The task is to find the biaxial strain in the (110) plane at which AlGaCdS4 (I-4) has a minimum direct gap of 3.63 eV, within 0.01 eV. For this, calculations are made with mBJ in VASP. The structures were not relaxed in these calculations. They had already been relaxed with PBEsol. The choice of settings is limited, since a run can be set up only at -3, -2, -1 and 0 %.

The first run is made at 0 %, and a value of 3.72 eV is obtained.

A value that is too high was found at the first setting, which lies at the edge of the available range. All remaining candidates are on one side of it. -2 % is therefore chosen, and the result is 3.63 eV.

The target is therefore met within the tolerance, and the search ends here after two runs.